Which biaxial strain in the (0001) plane gives Zn2GeSnO6 (R3) the right in-plane stress

Here we're looking for the biaxial strain in the (0001) plane that gives Zn2GeSnO6 (R3) an in-plane stress of 2.913 GPa, within 0.600 GPa. The calculations are done with MACE-MPA-0 in MACE 0.3.16. We can only run it at -1.6, -0.8, +0.8 and +1.6 %, so those are the settings to pick from.

First try: -0.8 %, which gives -3.004 GPa. We know that more stretching needs more tensile stress. With the current value too low, the sensible next step is +0.8 %, and that gives 2.886 GPa. That's on target: +0.8 % gives 2.886 GPa, and it took two runs in total.